Crystals of space group Immm: search for a set maximum zone-centre phonon frequency without LO shift

Which of 12 crystals of space group Immm had a maximum zone-centre phonon frequency without LO shift of 240.79 cm⁻¹, to within 20.00 cm⁻¹, was determined by calculating one candidate at a time with PBEsol in VASP 6.6.1. Values of the mean nearest-neighbour distance, taken from earlier calculations, were available for all candidates and are listed below.

\begin{tabular}{lr}
\hline
candidate & mean nearest-neighbour distance (Å) \\
\hline
VPd2 & 2.66 \\
YSc2In2N5 & 2.28 \\
Mg2ZnO3 & 2.10 \\
NbPd2 & 2.78 \\
Sc4InN5 & 2.22 \\
WMo3Si8 & 2.59 \\
Ba2CuO3 & 2.19 \\
Ti2NbWO8 & 1.97 \\
AlGa2N3 & 2.07 \\
Ni2Pd & 2.51 \\
NiW2B2 & 2.09 \\
Ag2PdO2 & 2.12 \\
\hline
\end{tabular}

For crystals of space group Immm, earlier results showed that the maximum zone-centre phonon frequency without LO shift was mostly lower where the mean nearest-neighbour distance was larger. The search made use of this.

1. Calculation began with Mg2ZnO3, whose maximum zone-centre phonon frequency without LO shift came out at 488.42 cm⁻¹.
2. This was too high, so a crystal with a larger mean nearest-neighbour distance came next: Ni2Pd, with 2.51 Å. It gave 241.00 cm⁻¹.

This crystal was the one sought, and no further candidates were examined.